The question is which of 9 crystals that contain erbium has a volume per atom of 12.9 Å³ within 0.4 Å³. To answer it, we calculate the volume per atom with PBE in VASP, taking the candidates one by one.

The mean atomic mass of each candidate is known beforehand and is listed below.

```
candidate     structure  mean atomic mass (u)
ErCo2BP            Cmcm                    65
Er4NiGe          P4/mcc                   133
Er2TlNi2         P4/mbm                   131
Er2V12GaGe11      P-6m2                    70
Er3NiGe2           Pnma                   118
ErFeGe           Pmc2_1                    99
ErAl6Co6           Immm                    53
ErMn6Ag6           C2/m                    88
ErMn8Si3           C2/c                    58
```

Within crystals that contain erbium, earlier results show that a larger volume per atom is mostly found together with a higher mean atomic mass, and we let this guide the choice. The first candidate is ErFeGe, and the calculation gives a volume per atom of 18.1 Å³. This is too high, so a crystal with a lower mean atomic mass is chosen next: ErMn8Si3, with a mean atomic mass of 58 u. It gives 12.7 Å³. This crystal thus meets the target of 12.9 Å³ within the tolerance, and the search is complete after two runs.